The aim here is to find the biaxial strain in the (0001) plane at which the volume per atom of GaInAsP (P3m1) reaches 22.7 Å³, within 0.1 Å³. The calculations use LDA in GPAW. The settings available for the runs were -2.4, -1.2, 0, +1.2 and +2.4 %, and no others.

At 0 %, the first calculation gives 23.5 Å³.

The value so far is too high. Since stretching a crystal usually gives it more volume, the next setting should lie on the side that corrects this, so we try −1.2 %, which gives 23.1 Å³.

A linear estimate from the last two runs puts the target near −2.4 %, so we run at −2.4 %, the closest setting available, and get 22.7 Å³.

That is close enough to the target of 22.7 Å³, and the search stops after three runs.